At which biaxial strain in the (0001) plane does the maximum zone-centre phonon frequency without LO shift of GaN (wurtzite) reach 688 cm⁻¹, within 1 cm⁻¹? This is answered with PBEsol calculations in Quantum ESPRESSO. Possible runs are restricted to the settings -0.75, 0, +0.75 and +1.5 %.

Run 1 is at 0 %. It gives 680 cm⁻¹. The result lies below the target. To find the direction, a second point is calculated at -0.75 %. It gives 687 cm⁻¹. That is close enough to the target 688 cm⁻¹, and the search ends after two runs.